Share of Zn replaced by Hg and the volume per atom of ZnSe (zinc blende)

The task is to find the share of Zn replaced by Hg at which ZnSe (zinc blende) has a volume per atom of 24.917 Å³, within 0.300 Å³. The runs use revPBE+D3 in SIESTA 5.4.2. The set of possible settings is fixed. It consists of 0, 25, 50, 75 and 100 %.

Start at 100 %. Result: 28.193 Å³. The first run used a setting at one end of the range. Its result was too high. Only settings on one side remain. The next run uses 50 % and gives 25.099 Å³. That meets the tolerance, and the search stops after two runs.